## In search of the right share of Sn replaced by Ge: the lattice parameter a of MgZnSn2O6 (R3)

At which share of Sn replaced by Ge does the lattice parameter a of MgZnSn2O6 (R3) reach 5.301 Å, within 0.010 Å? Calculations with MACE-MPA-0 in MACE are used to answer this question. Calculations are available only at the following settings: 0, 25, 50, 75 and 100 %.

The search begins at 100 %, where the result is 5.023 Å. Since the first run already used an extreme setting and its result came out too low, there was no choice about the direction of the next step. That step was 50 %, with a result of 5.195 Å.

The two latest results, joined by a straight line, suggest about 19 %. At 25 %, the closest available value, the calculation gives 5.268 Å. Direction correct, distance too short: the next run goes on to 0 % and gives 5.342 Å. The target of 5.301 Å lies between the results for 0 % and 25 %, two settings that sit next to each other, and both fall outside the tolerance. The better of them is 25 %, with 5.268 Å. Were a setting between them available, linear interpolation indicates it would lie near 14 %.